Our task is to find a crystal. It should have a band gap of 0.961 eV, within 0.100 eV. The candidates are 11 crystals that contain tin, and we calculate them one by one with PBE in ABINIT 10.8.3.

Here is a table of the formation energy for all candidates. The values come from earlier calculations.

| candidate | structure | formation energy (eV/atom) |
|---|---|---|
| SiSn | P3m1 | 0.22 |
| PtSn4 | Ccce | -0.27 |
| HfSiGe3SnN8 | Pm | -0.30 |
| SrSn2PbO6 | P4/mmm | -1.69 |
| CsKSnH6O6 | R3 | -1.30 |
| HfSnO4 | Pnc2 | -2.49 |
| Rb2SnI4Br2 | Imm2 | -1.10 |
| Si4GeSnC4 | Imm2 | 0.09 |
| Zr5SnN8 | F-43m | -1.22 |
| TiSnPb2O6 | Fm-3m | -1.78 |
| Co2NiSn6 | P-3m1 | -0.09 |

Earlier results for crystals that contain tin show a trend. Those with a higher formation energy mostly have a smaller band gap. We use this to guide our choice.

The first candidate is PtSn4. Its band gap comes out as 0.000 eV. The value lies below the target. The next candidate should have a lower formation energy. Zr5SnN8 has -1.22 eV/atom, and it gives 0.913 eV. So this crystal matches the target of 0.961 eV. We can stop the search now.